This section searches for the share of Y replaced by Sc at which YPtSb (half-Heusler) has a Debye temperature of 286.04 K, within 1.00 K. The runs use PBEsol in VASP. No values are stored for settings other than 0, 25, 50, 75 and 100 %.

First, at 75 %: 294.17 K. At this point the value is too high. To find out which way to go, a run at 25 % is added, and it gives 279.42 K.

Following a straight line through the last two points, the target should be reached near 47 %. At 50 %, the closest available setting, the result is 286.61 K. Since this lies within the tolerance of the target, no further runs are needed.